Which of 12 point defects in crystals that contain sulfur has a change in volume per atom of 0.87 %, within 0.20 %? The change in volume per atom is calculated for one candidate at a time, with PBE+D3(BJ) in GPAW. The following table gives the distance to the site's neighbours of each candidate. All values come from earlier calculations.

| candidate | crystal structure | defect | mean distance to neighbours (Å) |
|---|---|---|---|
| W3MoSeS7 | P3m1 | Br-doped, cell of 48 atoms | 2.636 |
| As2S3 | C2/m | Si-doped, cell of 30 atoms | 2.337 |
| ZrMoS4 | P-6m2 | 25% Nb | 2.481 |
| TaMoSe2S2 | P3m1 | 25% Cl, −1.5% biaxial strain in the (0001) plane | 2.544 |
| TaFeS4 | P-6m2 | 6.25% Br | 2.658 |
| Pt2TeSeS2 | Pm | Br-doped, cell of 24 atoms | 2.614 |
| ZrSnS4 | P3m1 | 12.5% As | 2.819 |
| AlPS4 | P-42c | Sn-doped, cell of 24 atoms | 2.593 |
| Sn3Se2S4 | P-3m1 | Nb-doped, cell of 36 atoms | 2.495 |
| BiSBr | Pnma | 25% Pb | 2.880 |
| ZrTi2S6 | P-3m1 | V-doped, cell of 36 atoms | 2.388 |
| WS2 | P6_3/mmc | 25% N, +3% biaxial strain in the (0001) plane | 2.081 |

Earlier results for point defects in crystals that contain sulfur show a trend. Those with a larger distance to the site's neighbours mostly have a larger change in volume per atom. This guides the choice of the next candidate.

First: WS2 with 25% N. Result: -5.80 %. Too low. So the next pick has a larger distance to the site's neighbours. TaFeS4 with 6.25% Br, with 2.658 Å, gives 2.08 %. Linear estimate from the last two results: distance to the site's neighbours of about 2.569 Å. Nearest remaining candidate: Sn-doped AlPS4, 2.593 Å. Result: 2.03 %. That is too high. Next comes a crystal with a smaller distance to the site's neighbours: ZrMoS4 with 25% Nb, at 2.481 Å. It gives 0.84 %. The target was 0.87 %. This crystal meets it. No further candidates are needed.